My goal was a band gap of 0.18 eV for SnO2 (rutile), within 0.05 eV, by adjusting the isotropic strain. I did the calculations in the unnamed code at the PBEsol level. The settings available to me are 0, +0.6, +1.2, +1.8, +2.4 and +3 %, and nothing in between.

The first calculation was at 0 %. It came out at 0.92 eV. The value from my first run was too high, and that run had used the last setting available in that direction. That left one side only, so I tried +1.8 % and got 0.37 eV.

A straight line through the last two runs reaches the target at about +2.42 %. The nearest setting I could use was +2.4 %, and it gave 0.20 eV. That falls within the tolerance, so I did not need further runs. It took three runs in all.

Below are all the runs I just described, in the order I made them.

```
strain (%)  band gap (eV)
0                    0.92
1.8                  0.37
2.4                  0.20
```